To determine which of 12 crystals that contain hafnium has an effective hole mass of 1.412 mₑ (tolerance 0.100 mₑ), successive GLLB-SC calculations were performed in GPAW, one candidate at a time. Structural relaxation had been performed separately, using r2SCAN, before the properties were calculated.

Values of minimum direct gap for each candidate, taken from earlier calculations, are listed below.

| candidate | structure | minimum direct gap (eV) |
|---|---|---|
| Hf3N4 | I-43d | 3.76 |
| HfSiC2 | R3m | 2.49 |
| Hf2Ti2SeS7 | Cm | 0.60 |
| HfGe5N8 | R-3m | 2.00 |
| Hf3Si3N8 | P-6 | 4.41 |
| Zr3HfO8 | Cmmm | 6.69 |
| KScHf2O6 | Amm2 | 6.82 |
| ZrHfSe4 | P2_1/m | 1.46 |
| HfSnTe2Se2 | C2 | 1.13 |
| HfTi3O8 | C2/m | 3.97 |
| Sr3Hf2SnO9 | P4/mmm | 5.78 |
| HfTi3O8 | Cmmm | 4.09 |

Among crystals that contain hafnium, earlier results show that a larger minimum direct gap generally goes with a larger effective hole mass. This trend guided the choice of candidates. The first candidate, HfTi3O8 (C2/m), gave an effective hole mass of 2.408 mₑ. The result lies above the target. The next candidate, HfGe5N8, has a smaller minimum direct gap (2.00 eV) and gave 0.479 mₑ. A straight line through the last two results places the target at a minimum direct gap of about 2.95 eV. Of the remaining candidates, HfSiC2 (2.49 eV) comes closest, and it gave 1.187 mₑ. The result lies below the target. The next candidate, Hf3N4, has a larger minimum direct gap (3.76 eV) and gave 1.401 mₑ. This crystal thus satisfies the target of 1.412 mₑ and concludes the search.